This section follows a search for the pressure that brings the volume per atom of Ba2TaBiO6 (P4/mmm) to 15.929 Å³, with a tolerance of 0.060 Å³, based on PBE runs in SIESTA. Runs are available at 0, 2.5, 5 and 7.5 GPa and at no other settings, which means the setting in question can only be one of these.

At 0 GPa, the first value obtained is 16.498 Å³.

It is known that pressure lowers the volume per atom. With the current value too high, this pointed the search toward 2.5 GPa, and the run there gave 16.133 Å³.

Drawing a straight line through the two most recent points puts the target at roughly 3.9 GPa, and the run at 5 GPa, the nearest available setting, yields 15.818 Å³.

Although 15.929 Å³ falls between the results of the adjacent settings 2.5 GPa and 5 GPa, neither lies within the tolerance, so the search ends without a match. The best available setting is 5 GPa, giving 15.818 Å³, and interpolating linearly between the two results gives about 4.1 GPa.

Each run mentioned above appears in the table that follows, listed in the sequence in which it was made.

```
pressure (GPa)  volume per atom (Å³)
0                             16.498
2.5                           16.133
5                             15.818
```